## Identifying one of the films with (0001) faces with a specified ionisation energy

The task is to find which of 17 films with (0001) faces has an ionisation energy of 5.66 eV, within 0.20 eV. The ionisation energy is calculated for one candidate at a time with PBE in VASP 6.6.1.

The candidates and their band gap, as obtained in earlier calculations, are as follows.

| candidate | crystal structure | film | band gap (eV) |
|---|---|---|---|
| Rb3Bi(0001) | P6_3/mmc | 5.8 Å | 0.146 |
| AlGaO3(0001) | – | 9 Å, Ga at the surface | 3.452 |
| SnO2(0001) | P3_221 | 12.8 Å | 1.440 |
| LiTaO3(0001) | R-3 | 9.7 Å | 4.462 |
| Lu2O3(0001) | P-3m1 | 11.5 Å | 3.862 |
| Ge4H(0001) | – | 13 Å, H-capped, H at the surface | 0.000 |
| AlN(0001) | P6_3/mmc | 8.4 Å | 3.285 |
| MgTiO3(0001) | R-3 | 9.4 Å | 2.251 |
| Sc2O3(0001) | R-3c | 9.4 Å | 4.138 |
| Li3Sb(0001) | P6_3/mmc | 12.5 Å | 0.854 |
| In2Se3(0001) | R-3c | 9.4 Å | 1.118 |
| Ge(0001) | P6_3/mmc | 6.6 Å, H-capped | 0.552 |
| MgO(0001) | P6_3/mmc | 8.5 Å | 3.314 |
| GdH3O3(0001) | P6_3/m | 9.1 Å | 3.345 |
| Al2O3(0001) | R-3c | 4.4 Å | 3.329 |
| Tl6TeO6(0001) | R-3 | 11.2 Å | 1.740 |
| Y2O3(0001) | R-3c | 15.2 Å | 2.270 |

Earlier results for films with (0001) faces show that those with a larger band gap mostly have a higher ionisation energy. This trend guides the choice of candidates here.

The search began with Lu2O3(0001). Its ionisation energy came out as 6.62 eV. The result exceeds the target. The next candidate is therefore AlN(0001), whose band gap is smaller at 3.285 eV. Its result was 5.41 eV. A linear estimate from the last two results placed the target at a band gap of about 3.404 eV. The nearest candidate left was AlGaO3(0001) (3.452 eV), which gave 6.54 eV. Too high. Following the rule of thumb, Al2O3(0001) was chosen next for its smaller band gap of 3.329 eV, and it gave 5.54 eV. The result matches the target of 5.66 eV, so this is the crystal that was looked for. The search took four runs.